Among 14 crystals of space group I2_12_12_1 that contain sulfur, one with a density of 4.002 g/cm³ (tolerance 0.080 g/cm³) is sought. Candidates are calculated one after the other with PBEsol in GPAW 26.7.0. Each candidate's mean atomic mass, which is known beforehand, is given below.

| candidate | mean atomic mass (u) |
|---|---|
| GaCuTeS | 73 |
| SiSeS | 46 |
| LiGaSeS | 47 |
| AlAgSeS | 61 |
| InAgTeS | 96 |
| Zn2HgS3 | 71 |
| GeSeS | 61 |
| MgZnSeS | 50 |
| GaAgSeS | 72 |
| CuBSeS | 46 |
| ZnCdSeS | 72 |
| InCuSeS | 72 |
| GaCuSeS | 61 |
| LiInSeS | 58 |

For crystals of space group I2_12_12_1 that contain sulfur, previous results indicate that the density is mostly higher where the mean atomic mass is higher. This trend is used to choose candidates.

1. A first calculation, for SiSeS, yields 3.272 g/cm³.
2. That is below the target, so we choose LiInSeS, whose mean atomic mass of 58 u is higher. It gives 4.008 g/cm³.

Since this is within the tolerance of the target, no further crystals need to be examined.